This search concerns TiSiO4 (I-4m2). We want its lattice thermal conductivity at 300 K to come to 22.00 W/(m K), within 0.20 W/(m K), by choosing the strain along [110] under uniaxial stress. Each setting is calculated with PBEsol in VASP 6.6.1. The runs are limited to -1.2, 0, +1.2 and +2.4 %.

The first setting tried is 0 %. It yields 23.55 W/(m K). The result is above the target. We do not yet know the direction. A second run at −1.2 % gives 23.66 W/(m K). The last change made things worse. The next setting is +1.2 %, on the opposite side. It yields 21.91 W/(m K). The value lies within the tolerance. We stop after three runs.